PBEsol calculations in Quantum ESPRESSO 7.5, done one candidate at a time, are used to find which of 9 films with (010) faces that contain phosphorus has a minimum direct gap within 0.07 eV of 2.05 eV.

The mean nearest-neighbour distance of each candidate is known from earlier calculations and is listed in the table below.

| candidate | crystal structure | film | mean nearest-neighbour distance (Å) |
|---|---|---|---|
| AlGa3As3P(010) | Cm | 7.9 Å | 2.39 |
| B4PN3(010) | Cm | 6.8 Å | 1.56 |
| Al3In2As4P(010) | Imm2 | 8.2 Å | 2.46 |
| AlGaIn2P4(010) | Cm | 8.0 Å | 2.38 |
| AlGaInP3(010) | Cm | 3.9 Å | 2.33 |
| Na3PN2O6(010) | Imm2 | 5.2 Å | 1.60 |
| AlIn2P3(010) | Cc | 6.1 Å | 2.40 |
| AlIn2SbP2(010) | Imm2 | 8.5 Å | 2.51 |
| GaIn4AsP4(010) | Cm | 4.1 Å | 2.43 |

We can use a trend from earlier results for films with (010) faces that contain phosphorus: those with a larger mean nearest-neighbour distance mostly show a smaller minimum direct gap.

Starting with B4PN3(010), we obtain 2.50 eV.

Because the last result is too high, the next choice is Na3PN2O6(010), a crystal with a larger mean nearest-neighbour distance (1.60 Å). It gives 2.53 eV.

With Na3PN2O6(010), the result moved the wrong way. The rule of thumb is only a rough guide, and the mean nearest-neighbour distance is not all that matters. We carry on. Because the last result is too high, the next choice is AlGaInP3(010), a crystal with a larger mean nearest-neighbour distance (2.33 Å). It gives 2.03 eV.

This crystal meets the target within the tolerance, and no further candidates need to be checked.